## Searching crystals of the CdI2 type for a target maximum zone-centre phonon frequency without LO shift

Which of 10 crystals of the CdI2 type has a maximum zone-centre phonon frequency without LO shift of 149.4 cm⁻¹, within 10.0 cm⁻¹? We compute the maximum zone-centre phonon frequency without LO shift one candidate at a time with PBE in VASP.

The known mean atomic mass of each candidate:

| candidate | mean atomic mass (u) |
|---|---|
| NbMo2 | 94.94 |
| V2N | 38.63 |
| Co2Pd | 74.76 |
| Al2Sn | 57.56 |
| Co2Cu | 60.47 |
| NiRu2 | 86.94 |
| Co2Ag | 75.25 |
| AuPt2 | 195.71 |
| Nb2N | 66.61 |
| Ta2N | 125.30 |

Earlier results show that, for crystals of the CdI2 type, the maximum zone-centre phonon frequency without LO shift is mostly lower when the mean atomic mass is higher. This guides which candidate comes next.

1. For Co2Ag, the first candidate, the result is 277.7 cm⁻¹.
2. Too high. Next is Ta2N, with the higher mean atomic mass of 125.30 u, giving 548.9 cm⁻¹.
3. The result for Ta2N went against the expected trend, so factors besides the mean atomic mass matter. The search goes on. Since the value is too high, we pick AuPt2 with its higher mean atomic mass (195.71 u) and obtain 148.7 cm⁻¹.

That matches 149.4 cm⁻¹ within tolerance, and this crystal is the one looked for, found after three runs.